Setting the minimum direct gap of Sc4ZnCdO8 (F-43m) by adjusting the shear strain between [110] and [001]

The task is to find the shear strain between [110] and [001] at which Sc4ZnCdO8 (F-43m) has a minimum direct gap of 5.43 eV, to within 0.01 eV. The minimum direct gap is calculated with GLLB-SC in GPAW. The structures used here come from an earlier relaxation with r2SCAN. Calculations can only be carried out at the following settings: 0, +1.5, +3 and +4.5 %.

A first run is made at 0 %, and it gives 5.60 eV. Next comes +3 %, which gives 5.49 eV. It is chosen because the first run, made at the extreme setting, gave a value that was too high, so only settings on the opposite side are left to try. A straight line through the last two runs reaches the target at about +4.6 %. The nearest available setting is +4.5 %, which gives 5.43 eV. Since this value lies within the tolerance, no further run is needed.